The aim is to find, among 8 crystals of space group Immm that contain oxygen, one with a band gap of 1.4 eV (tolerance 0.1 eV). Each candidate is calculated in turn with PBEsol in GPAW.

Known volumes per atom from earlier calculations, per candidate:

| candidate | volume per atom (Å³) |
|---|---|
| HfTi2SiO8 | 10.29 |
| Ti3VO8 | 10.24 |
| Si3SnO8 | 8.98 |
| Si3PbO8 | 9.40 |
| Ti3NbO8 | 10.72 |
| Ti3TaO8 | 10.77 |
| Ti3GeO8 | 10.18 |
| SiGe2SnO8 | 9.77 |

Earlier results for crystals of space group Immm that contain oxygen show that those with a larger volume per atom mostly have a smaller band gap. That guides the choice here.

Starting with SiGe2SnO8, the band gap comes out as 1.9 eV.

Too high, so next a crystal with a larger volume per atom: Ti3VO8 (10.24 Å³), which gives 0.0 eV.

Below target, so the next candidate has a smaller volume per atom: Ti3GeO8 at 10.18 Å³. It gives 1.4 eV.

That is close enough to 1.4 eV to be within the tolerance, so this crystal is the one sought.